**Adjustment of biaxial strain in the (010) plane toward a set minimum direct gap for YScAlN3 (Imm2)**

At which biaxial strain in the (010) plane does the minimum direct gap of YScAlN3 (Imm2) come to 1.221 eV, within 0.007 eV? This was answered with RPBE calculations in Quantum ESPRESSO. The geometries came from an earlier relaxation with PBEsol. Runs were possible only at -3, -2, -1 and 0 %.

Run 1 was made at 0 % and gave 1.173 eV.

Since the opening run sat at the edge of the available settings and came out too low, only one direction was left to search. −1 % followed and returned 1.221 eV.

As this lay within the tolerance, the search stopped here, having used two runs.